Which of 13 crystals that contain magnesium has a maximum zone-centre phonon frequency without LO shift of 494.9 cm⁻¹, within 20.0 cm⁻¹? The maximum zone-centre phonon frequency without LO shift is calculated for one candidate at a time with PBEsol in VASP 6.6.1. Each candidate is listed below together with its known mean atomic mass.

```
candidate,structure,mean atomic mass (u)
Cs2Mg2SbP,P4mm,77.86
SrMgS2,R-3m,44.01
MgZnTeSe,P3m1,74.06
Mg2Zn2CdTe5,Imm2,92.98
Mg2PI,R-3m,51.62
MgSnPbSe3,P3m1,97.85
Mg4ZrSnO8,P2/m,31.08
Mg5Hg3SeS7,P3m1,64.17
MgAg3,Cu3Au type,86.98
MgHfO3,cubic perovskite,50.16
MgZn3O4,Pmmm,35.56
Mg4CdSe2S3,R3m,46.38
Mg2HfTiO6,P4mm,37.10
```

Among crystals that contain magnesium, a higher mean atomic mass has in earlier results mostly gone together with a lower maximum zone-centre phonon frequency without LO shift. The search makes use of this tendency. The first result, for Mg2Zn2CdTe5, is 293.3 cm⁻¹. Since the value falls short of the target, the next candidate has a lower mean atomic mass. This is Mg5Hg3SeS7 (64.17 u), which yields 388.2 cm⁻¹. On a linear estimate from the last two results, a mean atomic mass of roughly 31.78 u is required. The nearest remaining candidate is Mg4ZrSnO8, at 31.08 u, which yields 701.9 cm⁻¹. From the last two results, a straight line indicates a mean atomic mass of roughly 52.91 u. Mg2PI, whose mean atomic mass of 51.62 u is nearest among those left, gives 303.8 cm⁻¹. A straight line through the last two results puts the target at a mean atomic mass of about 41.76 u. Of the remaining candidates, SrMgS2 comes closest (44.01 u), and it gives 278.7 cm⁻¹. SrMgS2 does not follow the expected trend: its result lies further from the target. This shows that mean atomic mass is not all that counts. The search continues. Being too low, the last result points to a lower mean atomic mass. MgZn3O4, with 35.56 u, is calculated next and gives 504.4 cm⁻¹. Since the value is sufficiently close to the target of 494.9 cm⁻¹, this is the crystal that was being looked for. The search required six runs.